Here the question is which of 14 lead-doped crystals reaches a change in volume per atom of 1.840 %, give or take 0.200 %. The change in volume per atom is computed for one candidate at a time, with rVV10 in the unnamed code. From earlier calculations we already know the distance to the site's neighbours of every candidate, as the following table shows.

```
candidate   crystal structure                                                                defect  mean distance to neighbours (Å)
HfIn2Se3               P2_1/m                                            Pb-doped, cell of 24 atoms                           3.2586
Bi3Te2S                 P-3m1                                            Pb-doped, cell of 36 atoms                           3.2511
Sn2Sb2Te4S              P-3m1                                            Pb-doped, cell of 36 atoms                           3.2380
GaIn3Se3S                P3m1                                            Pb-doped, cell of 32 atoms                           2.8928
TaMnTe2Se2              P-6m2                                            Pb-doped, cell of 24 atoms                           3.0383
MoTe2                P6_3/mmc                                            Pb-doped, cell of 24 atoms                           3.0682
GeSb2Te4                  R3m                                            Pb-doped, cell of 28 atoms                           3.0979
Sb4Te3Se3                C2/m                                            Pb-doped, cell of 30 atoms                           3.1786
Sb2Te2Se                 R-3m                                            Pb-doped, cell of 35 atoms                           3.1640
GeBi2Te4                  R3m  Pb-doped, −1.5% biaxial strain in the (0001) plane, cell of 28 atoms                           3.2444
GeS2                 P4_2/nmc                                            Pb-doped, cell of 54 atoms                           2.5430
Sb2S3                    Pnma                                            Pb-doped, cell of 40 atoms                           2.8775
BN                   P6_3/mmc                                            Pb-doped, cell of 48 atoms                           2.2620
SnSe2               CdI2 type                                            Pb-doped, cell of 27 atoms                           2.9174
```

We can use a trend from earlier results for lead-doped crystals: those with a larger distance to the site's neighbours mostly show a smaller change in volume per atom. Starting with Pb-doped Sb2Te2Se, we obtain 0.297 %. The result is too low. Going to a smaller distance to the site's neighbours leads us to Pb-doped GeSb2Te4 (distance to the site's neighbours 3.0979 Å), with a result of 1.907 %. With this result inside the tolerance, the search stops here, after two runs.